The task was to find the biaxial strain in the (010) plane at which the volume per atom of Al3Ni2Cu3 (C2/m) reached 12.18 Å³, within 0.05 Å³. This was determined with r2SCAN calculations in GPAW 26.7.0. Only the settings -1.5, 0, +1.5 and +3 % were available for runs.

A first calculation at 0 % returned 12.28 Å³.

Because stretching a crystal usually gives it more volume, and because the value so far was too high, the search continued with −1.5 %. This run gave 12.05 Å³.

Although 12.18 Å³ fell between the results for −1.5 % and 0 %, neither was within the tolerance, and these two settings were adjacent. The closest run was 0 %, which gave 12.28 Å³. By linear interpolation, the target corresponded to about −0.7 %.